This memo sets out a search for the biaxial strain in the (001) plane giving CuBSe2 (I-42d) a volume per atom of 17.104 Å³ within 0.010 Å³, using PET-MAD-S 1.6 calculations in UPET 0.3.1. Only the settings 0, +0.5, +1 and +1.5 % are available for calculation.

The first run, at 0 %, gives 16.916 Å³.

The value so far is too low. Since stretching a crystal usually gives it more volume, the next setting is +1 %, on the side this indicates. It gives 17.060 Å³.

A straight line through the last two runs reaches the target at about +1.31 %. The nearest available setting is +1.5 %, which gives 17.132 Å³.

The target of 17.104 Å³ falls between the results for the neighbouring settings +1 % and +1.5 %. Neither is within tolerance, so the search closes with no setting found. The best available is +1.5 % at 17.132 Å³, and a straight-line estimate puts the target near +1.31 %.